# A crystal with a prescribed volume per atom from among crystals of space group P-3m1

Among 16 crystals of space group P-3m1, I looked for one with a volume per atom of 19.11 Å³ within 0.40 Å³, calculating the volume per atom with PBE in VASP 6.6.1 for one candidate at a time.

The mean atomic mass of each candidate is already known and is listed in the table below.

| candidate | mean atomic mass (u) |
|---|---|
| Mg5ZnO6 | 23.57 |
| ZnGa4O2 | 53.75 |
| BeBi2Se6 | 100.09 |
| Y3F2 | 60.94 |
| Nb2Si2O | 51.60 |
| MgBe2Te2O | 52.25 |
| SrPb2N2 | 106.01 |
| BP4 | 26.94 |
| Si4O | 25.67 |
| LaNb2F3 | 63.62 |
| Sc2Si3 | 34.83 |
| Ga2SnO | 68.54 |
| Sn2H3Br | 53.39 |
| Cd2As3 | 89.92 |
| BeSe4 | 64.98 |
| Ti4RuC | 50.76 |

Within crystals of space group P-3m1, earlier calculations show that the volume per atom mostly rises together with the mean atomic mass, such that a higher mean atomic mass means a larger volume per atom. The search followed this trend. The search opened with BeBi2Se6, which yielded 23.30 Å³. The value exceeds the target. I therefore chose a candidate with a lower mean atomic mass, namely BeSe4 (64.98 u), and obtained 19.20 Å³. This crystal is therefore the one I was looking for.